### Target band gap for GaInS2 (P-3m1): search over biaxial strain in the (0001) plane

The aim is to find the biaxial strain in the (0001) plane at which the band gap of GaInS2 (P-3m1) reaches 1.021 eV, within 0.030 eV. This is determined by calculations with PBE+D3 in CP2K 2026.2. Calculations are available only at the following settings: -1.5, -0.75, 0 and +1.5 %.

Run 1 is made at +1.5 % and gives 0.563 eV.

The first run used the extreme setting at one end of the available range, and its value was already too low. Only settings on one side of it could therefore raise the value, and the next run used 0 %, which gave 0.907 eV.

Linear estimation from the last two runs places the target near -0.50 %. The closest available setting, -0.75 %, gives 1.026 eV.

The deviation from the target is within the tolerance. The search therefore ends.